Finding the biaxial strain in its plane that gives HfTeSe (single layer) the wanted film height

At which biaxial strain in its plane does the film height of HfTeSe (single layer) come to 3.301 Å, within 0.006 Å? We answer this with PBE calculations in GPAW. The settings we can compute are limited to -1, 0, +1 and +2 %.

The starting point is 0 %, with a result of 3.341 Å. The result is too high, and with just one run the direction is unclear. We therefore try -1 %, which gives 3.378 Å.

A linear estimate based on the last two runs gives about +1.1 %. The closest available choice is +1 %, which yields 3.305 Å. With that, the result is within the tolerance and the search is done.